To find, among 15 films that contain germanium, the one with a work function of 4.565 eV, within 0.040 eV, I calculated the candidates one by one using PBEsol in GPAW. The following table gives the mean nearest-neighbour distance of all the candidates, as found in earlier calculations.

\begin{tabular}{lrrr}
\hline
candidate & crystal structure & film & mean nearest-neighbour distance (Å) \\
\hline
TaMnGe4(100) & C2/m & 16.5 Å & 2.60 \\
Si3Ge2C3(110) & Fmm2 & 7.1 Å & 1.94 \\
Mn2SiGe(100) & P2\_1 & 4.6 Å & 2.38 \\
CaGeBP(100) & P4/nmm & 6.0 Å & 2.21 \\
SiGe2Pb(11-20) & R3m & 8.3 Å & 2.49 \\
HfTa2Si4Ge2(001) & C222 & 20.1 Å & 2.60 \\
GeSiC2(11-20) & R3m & 4.7 Å & 1.67 \\
SiGeSn2(010) & – & 8 Å, Ge at the surface & 2.61 \\
Ti2SiGe(100) & Pmn2\_1 & 9.2 Å & 2.49 \\
SiGePbC(11-20) & P3m1 & 5.7 Å & 2.07 \\
CdCuGe(010) & Ima2 & 12.7 Å & 2.61 \\
Y2Al2SiGe(010) & Amm2 & 8.0 Å & 2.71 \\
MgScGe2(010) & Amm2 & 4.0 Å & 2.63 \\
Si3Ge3C2(11-20) & P3m1 & 5.0 Å & 2.05 \\
FeGe(10-10) & P6/mmm & 14.1 Å & 2.42 \\
\hline
\end{tabular}

The choice was guided by earlier results for films that contain germanium, where those with a larger mean nearest-neighbour distance mostly have a smaller work function.

I started with CdCuGe(010), whose work function came out at 4.378 eV. This was too low, which called for a smaller mean nearest-neighbour distance. I chose SiGe2Pb(11-20) at 2.49 Å, and the result was 4.602 eV. That matches 4.565 eV, so this crystal is the one the search was after.